At what biaxial strain in the (11-20) plane does the mean nearest-neighbour distance of Sc2GaBi3 (P-6m2) come to 2.9619 Å, within 0.0020 Å? To answer this, we ran calculations with PBE in VASP 6.6.1 at a sequence of settings. Our runs are restricted to -2.25, -1.5, -0.75 and 0 %, which means any answer must come from among these points.

Our starting point was 0 %, where the calculation gave 2.9967 Å.
The value obtained so far was too high, and since stretching a crystal usually moves its atoms apart, the search moved to -0.75 %, which gave 2.9857 Å.
Following a straight line through the previous two results, we expected to meet the target at about -2.37 %. The closest available setting, -2.25 %, gave 2.9633 Å.
The result matches the target of 2.9619 Å within the tolerance, and with three runs made the search was finished.

All of the runs described above appear in the next table, listed in the sequence in which they were made.

```
strain (%)  mean nearest-neighbour distance (Å)
0                                        2.9967
-0.75                                    2.9857
-2.25                                    2.9633
```